For ScInO3 (R32), we search for the biaxial strain in the (0001) plane that yields a minimum direct gap of 5.362 eV within 0.030 eV, running PBE0 calculations in VASP 6.6.1. Before these calculations, the crystal structures had been relaxed with r2SCAN. Runs are available at -1, 0, +1 and +2 % and at no other settings.

At 0 %, the first calculation yields 5.447 eV.

This is too high, and a single run does not show which way to go, so a second run follows at +1 %. It gives 5.309 eV. The target of 5.362 eV falls between the results for 0 % and +1 %, and no setting lies between these two. Neither result is within the tolerance. The best available choice is +1 %, with 5.309 eV, while a straight line between the two results reaches the target at about +0.6 %.